## Tuning the band gap of BaS (rock salt) through the pressure

Calculations with PBE in FLEUR are used to find the pressure at which the band gap of BaS (rock salt) comes to 1.98 eV, within 0.01 eV. The structures themselves come from an earlier relaxation with PBEsol. The available runs cover 0, 1.5, 3 and 6 GPa and nothing in between.

The first run, at 0 GPa, gives 2.17 eV. An extreme setting was tried first, and the result was too high. The settings on the far side of it do not exist, so the search turns to 3 GPa. This run gives 2.07 eV.

A linear estimate from the last two results points to about 5.7 GPa. We run the nearest available setting, 6 GPa, and get 1.98 eV. With the target reached within the tolerance, no further runs are needed. In total the search took three runs.